### How the thickness of a hydrogen-capped film with (111) faces was adjusted to set the band gap of Ge (diamond)

We searched for the thickness of a hydrogen-capped film with (111) faces at which Ge (diamond) had a band gap of 0.67 eV, allowing a deviation of 0.02 eV. All runs used LDA in CP2K 2026.2. We restricted ourselves to 6.6, 9.8, 13.1 and 16.4 Å, because no calculations could be carried out at any other setting.

We started at 6.6 Å and got 0.90 eV.

We had started at one end of the range, and the result there was already too high. Because no setting lay further out on that side, the search could only continue in the other direction. The next run used 13.1 Å and returned 0.54 eV.

Between 6.6 Å and 13.1 Å the value had crossed the target. A run at 9.8 Å, between the two, gave 0.66 eV.

This was within the tolerance, so the search stopped here.

To review the procedure, the table below shows every run in the order in which it was performed.

```
thickness (Å)  band gap (eV)
6.6                     0.90
13.1                    0.54
9.8                     0.66
```